## The density of crystals that contain silver: a targeted search

The aim is to find, among 15 crystals that contain silver, a crystal whose density is 10.1 g/cm³ to within 0.2 g/cm³. Candidates were calculated one after another using SevenNet-l3i5 in SevenNet. The following table gives the previously known mean atomic mass for every candidate.

```
candidate         structure  mean atomic mass (u)
AgSnBi                 R-3m                 145.2
NaAgO                I4/mmm                  49.0
NaAgO          half-Heusler                  49.0
Mn2AgAuAs2            P-4m2                  94.1
AlAgTeS                  Cc                  73.6
AgBi2                P6/mmm                 175.3
TaNbAg2O6               R-3                  58.6
AlGaAg2O4             P-3m1                  47.1
Ag2PdGeO4             I-4m2                  57.3
BaAg2GeSe3S              Cm                  86.8
TiAg                WC type                  77.9
Ga2CuAgTe2SeS            P1                  84.6
TaCuAg2Te4            P-42m                 121.3
Al3Ag                  C2/m                  47.2
LiAg2As             Heusler                  74.4
```

Within crystals that contain silver, the mean atomic mass and the density have mostly risen together in earlier results, those with a higher mean atomic mass having a higher density. The next candidate is chosen accordingly.

The value obtained for Ga2CuAgTe2SeS, the starting candidate, is 5.4 g/cm³. As the result falls short of the target, the search moves to a higher mean atomic mass. The next candidate, AgBi2 (175.3 u), yields 10.0 g/cm³. The result falls within the tolerance, so this crystal is the one that was looked for, and the search ends after two runs.